Among 12 crystals that contain tantalum, which one reaches a formation energy of −2.4751 eV/atom, to within 0.1000 eV/atom? Candidates are calculated one by one with SevenNet-0 in SevenNet 0.13.0. For all candidates the mean atomic mass is known in advance:

| candidate | structure | mean atomic mass (u) |
|---|---|---|
| BaTaO3 | cubic perovskite | 73 |
| TaZnO3 | cubic perovskite | 59 |
| HfTaIr6 | Fm-3m | 189 |
| Ta3Nb2N5 | P-6m2 | 80 |
| TaNb5N6 | P-62m | 61 |
| ScTaO4 | C2/m | 48 |
| ZrHfTa2O8 | Pm | 63 |
| Ca3LaTa3O12 | R3m | 52 |
| Ta2NbVC2 | P3m1 | 88 |
| TaBiO4 | Pmn2_1 | 76 |
| Ta3Nb3As2P4 | Pmm2 | 91 |
| TaSi2 | I4/mmm | 79 |

For crystals that contain tantalum, earlier results suggest that a higher mean atomic mass mostly goes with a higher formation energy, and the choice of candidates follows this.

I start with HfTaIr6, which gives −0.7495 eV/atom. The result is above the target. I turn to a crystal with a lower mean atomic mass, Ta3Nb3As2P4 (91 u), which gives −0.7945 eV/atom. Too high, so I pick ScTaO4, whose mean atomic mass is lower at 48 u. Its result is −3.2327 eV/atom. The last two results, on a straight line, call for a mean atomic mass near 61 u. TaNb5N6 comes closest with 61 u and gives −1.0179 eV/atom. A straight line through the last two results puts the target at a mean atomic mass of about 52 u. Of those left, Ca3LaTa3O12 comes nearest (52 u). It gives −3.0666 eV/atom. Since the value is too low, a higher mean atomic mass is needed. TaZnO3 has 59 u and gives −1.9331 eV/atom. Summary after six runs: the search found no crystal. With −2.4751 eV/atom as the target, the search rule and the results in hand place the wanted mean atomic mass between 52 u and 59 u, and no remaining candidate has a value there. The closest result was −1.9331 eV/atom, for TaZnO3.